**Looking through crystals that contain phosphorus for a given mean nearest-neighbour distance**

We're looking among 12 crystals that contain phosphorus for one with a mean nearest-neighbour distance of 2.45 Å, give or take 0.03 Å. Each candidate is calculated with r2SCAN in VASP 6.6.1, one after the other. For each candidate the mean atomic mass is already available, as listed below.

| candidate | structure | mean atomic mass (u) |
|---|---|---|
| Al6SbAs2P3 | Cm | 43.87 |
| Al3GaP4 | P-43m | 34.32 |
| In4SbAs2P | P-42m | 95.23 |
| Cd2GeSnAsP3 | P1 | 73.00 |
| GaBPN | Pmc2_1 | 31.38 |
| In3Bi2P | P3m1 | 132.23 |
| Zn3As2P4 | P-43m | 52.21 |
| GaInSbP3 | P3m1 | 66.54 |
| Al2GaPN2 | Cm | 30.45 |
| GaIn2As2P | Imm2 | 80.03 |
| Al4Ga2AsP5 | Cm | 39.76 |
| AlGaIn6Sb6P2 | Imm2 | 98.63 |

Earlier results for crystals that contain phosphorus show that those with a higher mean atomic mass mostly have a larger mean nearest-neighbour distance. That gives us a way to choose the next candidate. So we try Al6SbAs2P3 first, and the mean nearest-neighbour distance is 2.41 Å. Since that's too low, we look for a higher mean atomic mass. For Zn3As2P4 the mean atomic mass is 52.21 u, and the result is 2.46 Å. So this crystal is the match, and the search ends after two runs.